The task is to find, among 12 crystals that contain indium, a crystal whose formation energy is -0.710 eV/atom to within 0.040 eV/atom. Candidates are computed one by one with PBEsol in VASP 6.6.1. From earlier calculations, the candidates have these values of volume per atom:

```
candidate    structure  volume per atom (Å³)
AlIn5Sb6            Cm                  33.7
GaIn3N4             Pm                  14.4
Sc2Al3InN6          Cm                  10.1
Sc3GaInN5         I4mm                  11.2
In2Cd3Pt3         Pmm2                  18.0
InAlN2          Pmn2_1                  12.7
Sc4AlIn2N7        I4mm                  11.3
Sc2InN3         P2_1/m                  11.7
Ga5InN6             R3                  12.0
In6SbAsP4           Pm                  27.3
Al3In3As4P2         Cm                  24.5
NaIn2AgSe4          Pc                  28.7
```

In earlier results for crystals that contain indium, candidates with a larger volume per atom have mostly had a higher formation energy, which points the search in a useful direction.

For the first candidate, In6SbAsP4, the calculation gives -0.156 eV/atom. Too high. The next candidate, In2Cd3Pt3, has a smaller volume per atom (18.0 Å³) and gives -0.194 eV/atom. To bring the value down, we pick Sc3GaInN5, whose volume per atom of 11.2 Å³ is smaller. This yields -1.197 eV/atom. Fitting a straight line to the last two results gives a volume per atom of about 14.5 Å³ for the target. The best match left is GaIn3N4, with 14.4 Å³, and it gives -0.144 eV/atom. From a straight line through the last two results, the target should lie at a volume per atom of about 12.7 Å³. Among the remaining crystals, InAlN2 is closest with 12.7 Å³. Its result is -0.710 eV/atom. So this crystal is the answer, matching -0.710 eV/atom closely enough.